**Locating the strain along a shortest lattice vector under uniaxial stress at which TiBr2 (single layer) reaches a set band gap**

The aim is to find the strain along a shortest lattice vector under uniaxial stress at which TiBr2 (single layer) has a band gap of 0.14 eV, to within 0.01 eV. Calculations use PBEsol in GPAW 26.7.0. All crystals entered the calculations in structures previously relaxed with r2SCAN. Runs are possible only at -1.2, 0, +1.2 and +2.4 %, so the answer is limited to these settings.

The search begins at 0 %, which gives 0.26 eV. This is too high, and one run does not show which way to go. A second run at +1.2 % gives 0.21 eV.

Drawing a straight line through the last two points gives about +2.9 %. The nearest setting we can use, +2.4 %, yields 0.15 eV. That meets the target of 0.14 eV within the tolerance. The search ends after three runs.